Here we search for the biaxial strain in the (010) plane that brings the density of CaZrO3 (Cm) to 4.585 g/cm³ within 0.006 g/cm³, using r2SCAN in VASP. Only -2.4, -1.6, -0.8 and 0 % can be chosen as settings for a run.

We begin with 0 %, which gives 4.551 g/cm³. The value so far is too low. Since stretching a crystal usually lowers its density, the next run uses -1.6 %, which gives 4.629 g/cm³. A straight line through the last two runs reaches the target at about -0.70 %. The nearest setting available is -0.8 %, and it gives 4.586 g/cm³. That is within the tolerance, and the search ends here.